To find the biaxial strain in the (110) plane at which Ge (Ia-3) has a density of 5.63 g/cm³, within 0.02 g/cm³, a series of Tersoff calculations was run in LAMMPS. Runs can be performed at -1.5, 0, +1.5 and +3 %, and at no settings in between.

The search begins at -1.5 %, with a result of 5.86 g/cm³. At this point the result is too high. It is known that stretching a crystal usually lowers its density. This points the search toward 0 %, where the value is 5.75 g/cm³. From the last two runs, a linear estimate puts the target at about +1.6 %. The closest setting available is +1.5 %, and there the result is 5.64 g/cm³. This meets the target of 5.63 g/cm³ within the tolerance, so the search stops after three runs.